## Finding the biaxial strain in the (0001) plane that gives TiTaNb2N4 (P3m1) a chosen density

Calculations with r2SCAN in the unnamed plane-wave code seek the biaxial strain in the (0001) plane at which the density of TiTaNb2N4 (P3m1) equals 9.020 g/cm³, within 0.040 g/cm³. Runs can be made at -3, -1.5, 0, +1.5 and +3 % only.

The first run, at +1.5 %, gives 9.217 g/cm³. So far the value was too high. The search moved to +3 % because stretching a crystal usually lowers its density. This run gave 9.011 g/cm³. The value is within the tolerance of the target, so the search stopped.